Which of 8 crystals of space group I4/mcm that contain germanium has a density of 17.9 g/cm³, within 0.4 g/cm³, was determined by calculating the density of the candidates one by one with r2SCAN in the unnamed plane-wave code. The table below summarizes the mean atomic mass of the candidates, which was known prior to the search.

<table>
<tr><th>candidate</th><th>mean atomic mass (u)</th></tr>
<tr><td>Mo5Ge3</td><td>87.2</td></tr>
<tr><td>RuGe2</td><td>82.1</td></tr>
<tr><td>Ir3Ge</td><td>162.3</td></tr>
<tr><td>Hf2Ge</td><td>143.2</td></tr>
<tr><td>Pd3Ge</td><td>98.0</td></tr>
<tr><td>VMo4Si2Ge</td><td>70.4</td></tr>
<tr><td>CoGe2</td><td>68.1</td></tr>
<tr><td>Pt3Ge</td><td>164.5</td></tr>
</table>

Among crystals of space group I4/mcm that contain germanium, a higher mean atomic mass has been found in earlier results to go mostly with a higher density, and the selection was guided accordingly.

The search was started with Pd3Ge, giving 10.9 g/cm³.

Since the value fell short of the target, Pt3Ge, with a higher mean atomic mass of 164.5 u, was calculated next, yielding 17.9 g/cm³.

Since this result lies within the tolerance, the search was concluded with this crystal.